The question is which of 9 crystals that contain antimony has a net spin moment per atom of 1.088 μB, within 0.050 μB. We calculate the net spin moment per atom one candidate at a time, with LDA in VASP. The structures used here were not relaxed with the same method. They had been relaxed earlier with PBEsol. Earlier calculations give the density of states near the Fermi level of each candidate, as listed below.

| candidate | structure | DOS within 0.2 eV of the Fermi level (states/eV per atom) |
|---|---|---|
| BaVSb2 | I4/mmm | 0.805 |
| BaCrSb2 | I4/mmm | 0.755 |
| BaMn2Sb2 | I4/mmm | 1.077 |
| Cr2SbTe | P-6m2 | 0.688 |
| MnCrSb2 | Pnnm | 0.661 |
| CsFeSb | P4/nmm | 1.311 |
| CsVSb | P4/nmm | 1.127 |
| VSn2SbO6 | Pmm2 | 0.286 |
| BaTi2Sb2S | P4/mmm | 1.137 |

In earlier results for crystals that contain antimony, the density of states near the Fermi level and the net spin moment per atom mostly move in opposite directions: a higher density of states near the Fermi level tends to come with a smaller net spin moment per atom. This informs which candidate we take.

The first candidate is BaMn2Sb2, and its net spin moment per atom comes out as 1.301 μB. Since the value is too high, we pick a candidate with a higher density of states near the Fermi level. That is BaTi2Sb2S, at 1.137 states/eV per atom, which yields 0.000 μB. The result falls short of the target. Next comes CsVSb, with a lower density of states near the Fermi level of 1.127 states/eV per atom, and it gives 0.000 μB. The search closes here without finding the crystal. From what we have computed, and from the rule that steered us, its density of states near the Fermi level ought to lie between 1.077 states/eV per atom and 1.127 states/eV per atom. There is, however, no remaining candidate in that range. Of everything tried, BaMn2Sb2 came closest, with 1.301 μB.